To find a crystal among 12 crystals of two elements with a maximum lasting d-shell moment of 1.281 μB to within 0.030 μB, sequential PBEsol+DMFT calculations were carried out in w2dynamics 1.1.5 on the bands of Quantum ESPRESSO 7.5. Prior to these calculations, the structures were relaxed with r2SCAN+D3(BJ). DMFT describes the paramagnet at 600 K. Values of the maximum instantaneous d-shell moment from earlier calculations were available for all candidates and are given below.

| candidate | structure | max. instantaneous moment of a d shell (μB) |
|---|---|---|
| NiS2 | CdI2 type | 1.03 |
| TiS3 | P2_1/m | 1.48 |
| TiSe2 | R3m | 1.47 |
| NbS2 | Cmcm | 1.69 |
| TiTe2 | P6_3/mmc | 1.52 |
| NbO2 | R3m | 1.49 |
| RuS4 | C2/c | 1.53 |
| TiSe2 | R-3m | 1.47 |
| TiS5 | Cmcm | 1.49 |
| VTe2 | P6_3/mmc | 2.01 |
| NbTe2 | Pa-3 | 2.10 |
| NbS2 | R3m | 1.69 |

Candidates were chosen according to earlier findings for crystals of two elements, in which a larger maximum instantaneous d-shell moment mostly accompanied a larger maximum lasting d-shell moment.

First, 0.077 μB was obtained for TiSe2 (R3m).

The result fell short of the target, so a candidate with a larger maximum instantaneous d-shell moment was calculated next. For NbTe2, with 2.10 μB, the result was 1.277 μB.

The search among crystals ended here, as this candidate matched the target within the tolerance.